# The biaxial strain in the (001) plane at which LaCuSeO (P4/nmm) reaches a given mean nearest-neighbour distance

Target: a mean nearest-neighbour distance of 2.4127 Å for LaCuSeO (P4/nmm), within 0.0010 Å. Variable: biaxial strain in the (001) plane. Method: PET-OMAD-S in UPET 0.3.1. Only the following settings are available: -2, -1, 0, +1 and +2 %.

First run: -1 %, giving 2.4165 Å.

Because stretching a crystal usually moves its atoms apart and the current value is too high, the next setting to try is -2 %. This yields 2.4103 Å. No setting meets the tolerance. -2 % and -1 % are neighbouring settings. The target 2.4127 Å lies between their results, but neither result is close enough. The closer one is -2 %, with 2.4103 Å. A straight line between the two results reaches the target at about -1.6 %.